LaY (WC type): the pressure that gives the wanted lattice parameter a

The aim is a lattice parameter a of 3.44 Å for LaY (WC type), within 0.01 Å. The pressure required is searched for with LDA in Quantum ESPRESSO 7.5. Calculations are available for 0, 2, 4 and 8 GPa only.

Starting at 0 GPa, a value of 3.56 Å is obtained. The result is too high, and pressure usually shortens the lattice parameters. The next setting is therefore 4 GPa, for which 3.44 Å is obtained. This result lies within the tolerance, so no further runs are made.